I was looking for one among 9 crystals of space group P-4m2 with an estimated Vickers hardness of 9.28 GPa, to within 0.20 GPa. Each candidate was calculated in turn in CP2K using PBE.

The bulk modulus of each candidate was already known from earlier calculations:

```
candidate,bulk modulus (GPa)
Ge3C,87.7
SiGe3,66.7
Si3Ge,81.4
SiGe2Sn,55.8
InBP2,91.7
B2SbP,122.3
Al4AsP3,78.2
InAlSb2,43.2
Ge3Sn,50.8
```

For crystals of space group P-4m2, a higher bulk modulus had mostly gone with a higher estimated Vickers hardness in earlier results. I chose candidates with that in mind.

1. The search began with SiGe2Sn, for which I got 5.67 GPa.
2. That was too low, so I took a crystal with a higher bulk modulus next: Si3Ge, with a bulk modulus of 81.4 GPa. It gave 9.09 GPa.

Since that was close enough to 9.28 GPa, this crystal was the one sought.